We now ask which of 14 films that contain oxygen has an ionisation energy of 4.07 eV, within 0.20 eV, calculating the ionisation energy for one candidate at a time with PBE in VASP. Earlier calculations provide the band gap for each of the candidates, and we collect these values in the table that follows.

| candidate | crystal structure | film | band gap (eV) |
|---|---|---|---|
| Ta2O5(110) | Cmmm | 3.7 Å | 2.8 |
| HfVO4(010) | Pc | 4.9 Å | 0.3 |
| NaLiCl2O8(010) | Amm2 | 10.2 Å | 5.3 |
| KIO4(001) | I4_1/a | 9.7 Å | 2.5 |
| InCuO2(11-20) | P6_3/mmc | 6.7 Å | 0.3 |
| BaMnO3(11-20) | P6_3/mmc | 5.8 Å | 0.4 |
| TeO2(010) | P2_12_12_1 | 10.2 Å | 2.9 |
| BaSrZr2O6(100) | I-42m | 8.8 Å | 3.6 |
| MgZnO2(11-20) | P-6m2 | 5.3 Å | 1.3 |
| HfGeN2O(010) | Cc | 12.5 Å | 1.7 |
| ScInO3(10-10) | P6_3/mmc | 12.0 Å | 1.4 |
| ZrGeO4(100) | I-4m2 | 5.8 Å | 2.5 |
| Rb2SnO2(100) | P2_12_12_1 | 5.9 Å | 1.9 |
| HfO2(010) | P2_1/c | 7.8 Å | 1.9 |

Since earlier results for films that contain oxygen mostly pair a larger band gap with a higher ionisation energy, we can use the band gap to steer the search among these candidates. For the first candidate, HfGeN2O(010), the ionisation energy comes to 4.55 eV. Since the result is too high, MgZnO2(11-20) comes next. Its band gap of 1.3 eV is smaller. The calculation gives 4.95 eV. The result for MgZnO2(11-20) moved away from the target, against the rule of thumb, so the band gap is evidently not all that counts. We nevertheless continue the search. Since the result is too high, BaMnO3(11-20) comes next. Its band gap of 0.4 eV is smaller. The calculation gives 4.14 eV. This crystal thus meets the target of 4.07 eV within the tolerance, and the search is complete after three runs.